The question considered here is which biaxial strain in the (110) plane gives HfO2 (P4_2/nmc) a density of 10.21 g/cm³, to within 0.05 g/cm³. It is answered with revPBE calculations carried out in GPAW. The set of settings at which calculations were possible is limited to -1.5, 0, +1.5 and +3 %.

The first calculation, at 0 %, gives 10.10 g/cm³.

The value obtained so far is too low. Since stretching a crystal usually lowers its density, the next run uses −1.5 %, which gives 10.35 g/cm³.

Between the adjacent settings −1.5 % and 0 % the result passes the target of 10.21 g/cm³, but neither lies within the tolerance. The nearest result is that of 0 %, namely 10.10 g/cm³. By linear interpolation, the target would be reached at about −0.7 %.